The aim is the pressure that brings the lattice parameter a of MoN (P6_3/mmc) to 2.8486 Å, within 0.0020 Å. Calculations with PBE in VASP answer this. Runs exist for 0, 4, 8 and 12 GPa and for no other setting.

A first run at 0 GPa gives 2.8597 Å. The result is too high. It is known that pressure usually shortens the lattice parameters, which points to 8 GPa. The run at 8 GPa gives 2.8369 Å. From a straight line through the last two results, the target lies at about 3.9 GPa. We run at 4 GPa, the nearest setting available, and obtain 2.8480 Å. This lies within tolerance, so the search stops after three runs.